Calculations with PET-OMat-S in UPET are used to find the biaxial strain in the (001) plane at which the volume per atom of SiGeN2O (P2_1) equals 13.634 Å³ to within 0.050 Å³. The search is confined to -2.4, -1.2, 0, +1.2 and +2.4 %, since runs are possible at these settings only.

At 0 %, the first calculation yields 13.161 Å³. Status: the value is too low. It is known that stretching a crystal usually gives it more volume. Setting +1.2 % lies on the side this indicates, and its result is 13.403 Å³. By a linear estimate the target lies at about +2.3 %. The nearest setting, +2.4 %, is run next and gives 13.631 Å³. The search ends here, since the result is close enough to the target. Total: three runs.